Pressure as a handle on the mean nearest-neighbour distance of Ge2SeS (R-3m)

The goal is a mean nearest-neighbour distance of 2.649 Å, within 0.004 Å, for Ge2SeS (R-3m). The setting to adjust is the pressure, and each run uses PET-OMAD-S in UPET 0.3.1. You may choose from 0, 2, 4 and 6 GPa, and no other settings are possible.

We start at 0 GPa and obtain 2.705 Å.

So far the result is too high, and it is known that pressure usually brings the atoms closer together. The search therefore continues with 2 GPa and obtains 2.679 Å.

Drawing a straight line through the last two results gives an estimate of about 4.3 GPa. We run at 4 GPa, the nearest available setting, and get 2.657 Å.

Further along the same way, at 6 GPa, the result is 2.636 Å.

Between the neighbouring settings 4 GPa and 6 GPa, the results bracket 2.649 Å, yet both miss the tolerance. Of the two, 4 GPa comes closest with 2.657 Å. Interpolating linearly, the target would be reached near 4.8 GPa.